Looking through crystals that contain vanadium for a given formation energy

Among 13 crystals that contain vanadium, which one has a formation energy of -0.2389 eV/atom to within 0.0400 eV/atom? We calculate the formation energy with MACE-MPA-0 in MACE, taking one candidate at a time. For each candidate, the volume per atom is already known from earlier calculations, and we list it below.

```
candidate         volume per atom (Å³)
V7Co (I4/mmm)                   12.964
VRe2Sn (Ama2)                   16.053
VNiAs2 (Pmn2_1)                 14.935
VMoN2 (R-3m)                     9.428
ScZrTaV (Pmm2)                  18.954
V2N (rutile)                    10.807
Ta4V (Fmmm)                     17.402
NbVMn (Imma)                    14.408
ZrTi2VSi8 (Pmm2)                14.509
VNi2 (Immm)                     11.567
HfV5CN5 (P3m1)                   9.604
VMoTe2 (P-3m1)                  21.602
V3Co (Pm-3n)                    12.366
```

Earlier results for crystals that contain vanadium show that those with a larger volume per atom mostly have a higher formation energy. We use this to guide the choice among the candidates.

1. The first candidate is V3Co. Its formation energy is -0.1790 eV/atom.
2. Too high. Following the rule of thumb, we move to a smaller volume per atom and calculate VNi2 (11.567 Å³), which gives -0.2266 eV/atom.

Since the result falls within the tolerance, the search ends with this crystal.